The aim here is to find the share of Sc replaced by Hf at which ScAl2 (cubic Laves) has a distance to the site's neighbours of 3.1330 Å to within 0.0004 Å. We address this with PBEsol in the unnamed plane-wave code. Runs are available at 0, 6.25, 12.5 and 25 % and at no other settings.

Our first calculation was done at 25 %. It yields 3.1302 Å. Because the first run was already at a limit of the range and came out too low, the remaining choices all fall on one side. 12.5 % was next in line and produced 3.1319 Å. From a straight line through the last pair of results, the target should be reached near 4.4 %. The nearest setting available to us is 6.25 %, and it yields 3.1338 Å. No available setting meets the tolerance. The target of 3.1330 Å lies between the results for the neighbouring settings 6.25 % and 12.5 %, but neither is close enough. The nearer of the two is 6.25 %, at 3.1338 Å, and a straight line between the two results reaches the target at about 8.9 %.